Runs with PBEsol in VASP 6.6.1 determine the biaxial strain in the (001) plane at which SnO2 (P4_2/mnm) has a minimum optical phonon frequency of 113.50 cm⁻¹, within 1.00 cm⁻¹. Runs are possible at 0, +1.2, +2.4 and +3.6 % only.

At +2.4 %, the first calculation gives 123.34 cm⁻¹.
Too high so far. Since one run cannot show the direction, the search tries 0 % next, which gives 103.03 cm⁻¹.
A straight line through the two latest results meets the target near +1.2 %. The closest available setting is +1.2 %, which gives 113.93 cm⁻¹.
With this result inside the tolerance, the search concludes after three runs.